At which pressure does the lattice parameter c of Zr2Hf3O10 (R-3m) reach 43.742 Å, within 0.040 Å? We answer this with calculations using SevenNet-0 in SevenNet 0.13.0. Only the following settings can be used in a run: 0, 4, 8, 12 and 16 GPa.

At 0 GPa, the first run gives 44.209 Å. At this point the result is too high. It is known that pressure usually shortens the lattice parameters. Applying this, the next setting is 4 GPa, and the run gives 43.963 Å. A linear estimate from the last two runs puts the target near 7.6 GPa. We use the closest available setting, 8 GPa. It gives 43.733 Å. This lies within the tolerance around the target, and the search is complete after three runs.